Setting the volume per atom of W3MoSeS7 (P3m1) by biaxial strain in the (0001) plane

The volume per atom of W3MoSeS7 (P3m1) depends on the biaxial strain in the (0001) plane. Target: 17.52 Å³, tolerance 0.06 Å³. Each run is a PBE+D3(BJ) calculation in the unnamed plane-wave code. The run grid is fixed at -1, 0, +1 and +2 %. Points between these settings cannot be run.

At 0 %, the first calculation gives 17.68 Å³.

The value so far is too high. Since stretching a crystal usually gives it more volume, the next setting is −1 %. It gives 17.39 Å³.

The target 17.52 Å³ sits between the results for −1 % and 0 %. These settings are neighbours, and no setting lies between them. Neither result is within the tolerance. Best result: 17.39 Å³, from −1 %. Estimated crossing point on a straight line: about −0.6 %.